# Control of the lattice parameter a of WMo3N4 (P6_3mc) by pressure

At which pressure does the lattice parameter a of WMo3N4 (P6_3mc) reach 5.6590 Å, within 0.0020 Å? We answer this with PET-OMAD-S calculations in UPET 0.3.1. Calculations are available only at 0, 2.5, 5 and 7.5 GPa.

Starting at 0 GPa gives 5.6760 Å.

The value is too high. Since pressure usually shortens the lattice parameters, the next setting is 2.5 GPa, which gives 5.6598 Å. This is within tolerance of the target, and no further runs are needed.